Finding the strain along [001] under uniaxial stress that gives RbTiCuN2 (P-4m2) a prescribed volume per atom

The question to be answered is at which strain along [001] under uniaxial stress the volume per atom of RbTiCuN2 (P-4m2) reaches 16.32 Å³, within 0.02 Å³. It is answered by calculations with PBEsol in Quantum ESPRESSO. Only a limited set of settings is available for the calculations, namely -0.75, 0, +0.75 and +1.5 %.

The search is begun at +1.5 %, where 16.52 Å³ is found. It is known that stretching a crystal usually gives it more volume. With the current value too high, the setting is therefore moved to +0.75 %, and 16.40 Å³ is obtained. A straight line through the last two runs reaches the target at about +0.25 %. The nearest available setting is 0 %, which gives 16.33 Å³. Since this lies within the tolerance, no further run is needed.